We calculate the band gap of 14 crystals that contain aluminium with PBE0@PBE in GPAW, one candidate at a time, until one comes within 0.200 eV of 1.859 eV. Structure relaxation was done in an earlier step, using PBE. Each candidate's mean atomic mass is available from the outset and is listed below.

```
candidate          mean atomic mass (u)
LaYAl2O6 (I-42m)                     38
Al2CdS4 (spinel)                     42
InAlSb2 (R3m)                        96
ZnAl2S4 (spinel)                     35
AlBP2 (R3m)                          25
Al3GaIn2As6 (Cm)                     69
Al2CdTe4 (I-4)                       97
AlIn2N3 (P-3m1)                      50
CaLiAlF6 (P-31c)                     21
Al7Sb3As3P (P1)                      58
AlGaIn2P4 (P3m1)                     56
Li3AlGa2O6 (C2/m)                    24
Al2Ga3InP6 (Cm)                      47
BaAl2SnO6 (R3)                       41
```

Among crystals that contain aluminium, a higher mean atomic mass has mostly gone with a smaller band gap in earlier results, and the search uses this to choose candidates.

Our first calculation is for BaAl2SnO6, with a result of 4.041 eV. The result is above the target. Next is Al7Sb3As3P, whose mean atomic mass is higher at 58 u, and it comes out at 2.507 eV. From the last two results, a linear estimate gives a mean atomic mass of about 65 u. Al3GaIn2As6, at 69 u, is the closest remaining candidate, and the calculation gives 1.778 eV. Since the value is within the tolerance, this is the crystal the search was meant to find.